## Finding a crystal with a given minimum direct gap among crystals of space group Cm

Among 10 crystals of space group Cm, we looked for one with a minimum direct gap of 3.771 eV, allowing 0.100 eV, and evaluated the candidates one by one with HSE06@PBE in GPAW 26.7.0. We took structures that had already been relaxed with PBE. The candidates and their known mean atomic mass are as follows.

```
candidate    mean atomic mass (u)
MgZn2CdO4                   41.43
TaNbS5                      62.02
Zn5Te3Se2                   86.76
Al3Ga5N8                    33.85
MgZn3O4                     35.56
HfNb2GeO8                   47.08
AlGaO3                      28.94
Mg2CdO3                     34.84
Al2GaIn2Sb5                 96.21
ZrTa2CdO8                   57.79
```

Earlier results for crystals of space group Cm show that those with a higher mean atomic mass mostly have a smaller minimum direct gap, which guides the choice among these candidates. We started with HfNb2GeO8, which gives 3.104 eV. Since the result is too low, we chose MgZn3O4, whose mean atomic mass is lower at 35.56 u, and obtained 2.995 eV. Against the rule of thumb, MgZn3O4 took the value further from the target, which shows that the mean atomic mass alone does not decide the outcome. The search went on. Since the result is too low, we chose AlGaO3, whose mean atomic mass is lower at 28.94 u, and obtained 4.866 eV. Joining the last two results by a straight line suggests a mean atomic mass of roughly 32.81 u. The closest remaining candidate is Al3Ga5N8, at 33.85 u, which yields 3.824 eV. The result falls within the tolerance, so this is the crystal the search was looking for.